**A crystal with the chosen mean nearest-neighbour distance among crystals that contain hafnium**

Among 10 crystals that contain hafnium, which one reaches a mean nearest-neighbour distance of 2.2344 Å, to within 0.0200 Å? Candidates are calculated one by one with PBE in VASP.

Here is the mean atomic mass of each candidate, known beforehand.

| candidate | structure | mean atomic mass (u) |
|---|---|---|
| HfTaVC3 | P-3m1 | 74.40 |
| HfTiCo3Si3Ge | Pm | 62.23 |
| Sr2HfTaO6 | P4/mmm | 63.07 |
| Hf2InAgO6 | P4/mmm | 67.57 |
| NaLaHf2Te6 | Amm2 | 128.45 |
| SrHfRu2Ge2 | Pmn2_1 | 102.25 |
| Sr2ZrHfO6 | Pmm2 | 54.09 |
| HfTaNb2N4 | P-6m2 | 75.16 |
| HfVN2 | Pmmn | 64.36 |
| HfCo2PtSi4 | Pm | 75.47 |

Earlier results for crystals that contain hafnium show that those with a higher mean atomic mass mostly have a larger mean nearest-neighbour distance. This guides the choice of the next candidate. SrHfRu2Ge2 is calculated first and gives 2.6110 Å. Too high, so I pick Hf2InAgO6, whose mean atomic mass is lower at 67.57 u. Its result is 2.1911 Å. A straight line through the last two results puts the target at a mean atomic mass of about 71.15 u. Of those left, HfTaVC3 comes nearest (74.40 u). It gives 2.1944 Å. The value falls short, so I move to HfCo2PtSi4, where the mean atomic mass is higher (75.47 u). It gives 2.3739 Å. Since the value is too high, a lower mean atomic mass is needed. HfTaNb2N4 has 75.16 u and gives 2.2211 Å. That matches the target of 2.2344 Å, and the search stops after five runs.